Which of the crystals that contain zirconium has the wanted maximum zone-centre phonon frequency without LO shift

Our goal is a crystal with a maximum zone-centre phonon frequency without LO shift of 606.6 cm⁻¹, allowing 20.0 cm⁻¹ either way. There are 10 crystals that contain zirconium to choose from, and each calculation, done with SevenNet-l3i5 in SevenNet, covers one of them. For each candidate, the volume per atom is known from earlier calculations and is shown in the table.

\begin{tabular}{lr}
\hline
candidate & volume per atom (Å³) \\
\hline
Zr2HfSiN4 (Pmm2) & 11.3 \\
Zr4PdPt3Si4 (Pm) & 16.6 \\
CaZr2SnO6 (P4/mmm) & 14.6 \\
Zr5CN4 (I4/mmm) & 12.5 \\
Zr2HfSiN2 (Amm2) & 17.0 \\
CaZrPd2Sn2 (R3m) & 23.7 \\
ZrVW2Si4 (Pm) & 14.7 \\
Sc2Zr2O7 (Fd-3m) & 12.4 \\
Li4ZrS3O (Cmc2\_1) & 18.0 \\
BaNaZrTaO6 (F-43m) & 14.1 \\
\hline
\end{tabular}

To choose the next candidate, we use a trend from earlier results for crystals that contain zirconium: where the volume per atom is larger, the maximum zone-centre phonon frequency without LO shift is mostly lower. Starting with Zr4PdPt3Si4, we get 334.2 cm⁻¹. Since the result is too low, Zr2HfSiN4 comes next. Its volume per atom of 11.3 Å³ is smaller. The calculation gives 601.6 cm⁻¹. That matches the target of 606.6 cm⁻¹, so the search ends with this crystal.